This search uses PBEsol in GPAW 26.7.0 to find the pressure at which Hf2SnPbO6 (P4/mmm) reaches a volume per atom of 13.344 Å³ within 0.030 Å³. Keep in mind that the search is limited to the settings 0, 3, 6 and 9 GPa, because runs can only be carried out at these.

The first run, at 0 GPa, gives 13.971 Å³. The result so far is too high. Since pressure lowers the volume per atom, the next setting should lie on the side that corrects this, so we ran 6 GPa, which gave 13.543 Å³. A straight line through the last two runs reaches the target at about 8.8 GPa. The nearest available setting is 9 GPa, which gives 13.353 Å³. At 9 GPa we get 13.353 Å³, close enough to 13.344 Å³, so the search ends after three runs.